The task is to find, among 9 films with (100) faces, one with a work function of 5.92 eV to within 0.06 eV. Candidates are calculated one by one with PBEsol in VASP 6.6.1.

Earlier calculations give the mean nearest-neighbour distance of every candidate, as set out in the following table.

| candidate | crystal structure | film | mean nearest-neighbour distance (Å) |
|---|---|---|---|
| NiCu6(100) | C2/m | 8.3 Å | 2.45 |
| Mo3Si3S2O10(100) | – | 10 Å, S at the surface | 1.86 |
| InAu2Sb(100) | Pmmn | 4.4 Å | 2.76 |
| Al2Ni(100) | Immm | 4.7 Å | 2.53 |
| TiIrO4(100) | Cmmm | 12.8 Å | 1.92 |
| PtBi2(100) | I4/mmm | 10.2 Å | 2.81 |
| Nb2Mo3(100) | C2/m | 6.5 Å | 2.61 |
| Ru2AsP(100) | Pmn2_1 | 8.0 Å | 2.33 |
| Al4RuOs(100) | C2/m | 4.2 Å | 2.59 |

In earlier results for films with (100) faces, those with a larger mean nearest-neighbour distance have mostly shown a smaller work function. The search makes use of this.

The first calculation, for Al2Ni(100), yields 4.52 eV. With the result below the target, TiIrO4(100) follows, having a mean nearest-neighbour distance of 1.92 Å, which is smaller. Its result is 5.94 eV. With the target of 5.92 eV met within the tolerance, the search ends here, after two runs, with this crystal.